# Which biaxial strain in the (0001) plane gives NbReSe2S2 (P-6m2) the strain normal to the plane we want

Here's the question. At what biaxial strain in the (0001) plane does the strain normal to the plane of NbReSe2S2 (P-6m2) reach -0.503 %, within 0.040 %? We answer it with r2SCAN+D3(BJ) calculations in VASP 6.6.1. The choices are -3, -1.5, +1.5 and +3 %. Those are the only settings we can run.

Start with -1.5 %. It comes out at 0.165 %. The last value was too high. We know a crystal that is stretched in a plane usually gets thinner across it. That tells us the side to search. +3 % is next, and it gives -0.523 %. That does it. The value at +3 % is -0.523 %, within range of -0.503 %. If we interpolate between the runs, we'd hit exactly -0.503 % at about +2.87 %.